Calculations with SevenNet-l3i5+D3(BJ) in SevenNet 0.13.0 were used to establish at which strain along [1-100] under uniaxial stress the volume per atom of YSc2In2N5 (R3m) comes to 12.57 Å³, with a tolerance of 0.01 Å³. The runs are restricted to the settings -0.75, 0, +0.75 and +1.5 %.

At +1.5 %, the first calculation yielded 12.61 Å³. Because stretching a crystal usually gives it more volume, a result that is too high indicates on which side the next setting lies. 0 % was therefore run, giving 12.53 Å³. A straight line through the last two runs reaches the target at about +0.75 %. The nearest available setting, +0.75 %, gave 12.57 Å³. The required value of 12.57 Å³ is reproduced within the tolerance. No further settings were tried.

The sequence of runs is reproduced in the table that follows.

```
strain (%)  volume per atom (Å³)
1.5                        12.61
0                          12.53
0.75                       12.57
```